**Dependence of the band gap of KInTe2 (I4/mcm) on share of K replaced by Na, with a search for a set value**

Calculations with PBEsol+D3(BJ) in SIESTA serve to establish the share of K replaced by Na at which KInTe2 (I4/mcm) attains a band gap of 0.639 eV, within 0.020 eV. The calculations used structures previously relaxed with r2SCAN. The available runs are restricted to the settings 0, 25, 50, 75 and 100 %.

The initial run is made at 75 % and gives 0.709 eV.

This is above the target, and a single run does not show in which direction to move. A second run is therefore made at 50 %. It gives 0.837 eV.

Drawing a straight line through the two most recent results gives about 89 % for the target. The run at 100 %, the nearest available setting, gives 0.646 eV.

This lies within the tolerance, and the search is complete after three runs.

A record of all runs, in the sequence performed, is given in the table below.

```
share replaced (%)	band gap (eV)
75	0.709
50	0.837
100	0.646
```